## Which thickness of a hydrogen-capped film with (110) faces brings SiGe (zinc blende) to the target minimum direct gap?

This part looks for the thickness of a hydrogen-capped film with (110) faces that gives SiGe (zinc blende) a minimum direct gap of 1.22 eV, within 0.03 eV. All runs use optB88-vdW in SIESTA. We took structures that had already been relaxed with r2SCAN. The settings we can compute are limited to 5.9, 7.9, 9.8 and 11.8 Å.

To begin with, we calculate at 5.9 Å and get 1.68 eV. A first run at the outermost setting gave a value that was too high. The only way to go from there is toward the other end, so we tried 7.9 Å next and got 1.39 eV.

That moved in the right direction, though not far enough. The next run is at 9.8 Å, further on, and gives 1.22 eV. This meets the target of 1.22 eV within the tolerance, so no further runs are needed.